Among 10 crystals with the half-Heusler structure, one with a static permittivity of 26, within 1, was sought. Each candidate was calculated in turn with PBEsol in VASP 6.6.1.

Before the search, the band gap of each candidate was already known from earlier calculations:

| candidate | band gap (eV) |
|---|---|
| HfRhSb | 1.2 |
| ZrRhAs | 1.3 |
| BaHF | 3.6 |
| TiPdGe | 0.7 |
| NaLiO | 3.0 |
| MgHF | 4.1 |
| NbRuAs | 0.3 |
| ZrCoP | 1.3 |
| NbRuBi | 0.4 |
| SrHF | 4.4 |

In earlier results for crystals with the half-Heusler structure, those with a larger band gap mostly had a lower static permittivity, and this trend guided the search.

The first calculation, for NaLiO, gave a static permittivity of 9.

To raise the value, a smaller band gap was needed. TiPdGe, with a band gap of 0.7 eV, came next and gave 26.

With this, the crystal matching 26 had been found, after two runs.